# Target volume per atom among crystals of space group P6_3/mmc that contain carbon

The question here is which of the 9 crystals of space group P6_3/mmc that contain carbon comes to a volume per atom of 7.1 Å³, to within 0.3 Å³. Calculations are done one candidate at a time, with PBE in VASP. Known values of mean atomic mass for all candidates:

```
candidate  mean atomic mass (u)
P3C                          26
CrC2                         25
CaBC                         21
B2C                          11
HfC                          95
Si2B2C                       18
AlC                          19
MgC                          18
OsC2                         71
```

Earlier results for crystals of space group P6_3/mmc that contain carbon show that those with a higher mean atomic mass mostly have a larger volume per atom, and this guided the choice of candidates. MgC is calculated first and gives 12.3 Å³. To bring the value down, a candidate with a lower mean atomic mass is needed. B2C, whose mean atomic mass is 11 u, gives 7.2 Å³. The search ends with this crystal, whose result is within the tolerance.